Target: a density of states near the Fermi level of 1.881 states/eV per atom ± 0.008 states/eV per atom for Y (hcp). Parameter varied: pressure. Method: BLYP, VASP 6.6.1. Structural relaxation preceded these calculations and was done with PBEsol. The available settings are limited to 0, 1.5, 3 and 4.5 GPa, and each run uses one of these.

The first run is made at 0 GPa and gives 1.979 states/eV per atom.

The first run used an end setting of the range and its result was too high, so only settings on one side remain. The next is 3 GPa, which gives 1.883 states/eV per atom.

That lies within the tolerance, and no further runs are needed.